Which strain along [100] under uniaxial stress brings the uniaxial stress of Ni2WMo2 (C2/m) to 2.979 GPa, within 0.600 GPa, can be answered with PET-OMat-S calculations in UPET, and that is what was done here. Only -2, -1, +1 and +2 % are available as settings for the runs.

At -1 %, the first result is -3.066 GPa.

At this point the result is too low. We know that more stretching needs more tensile stress, so the search moves to +1 %, and that run gives 2.784 GPa. That falls within the tolerance, so no further runs are needed.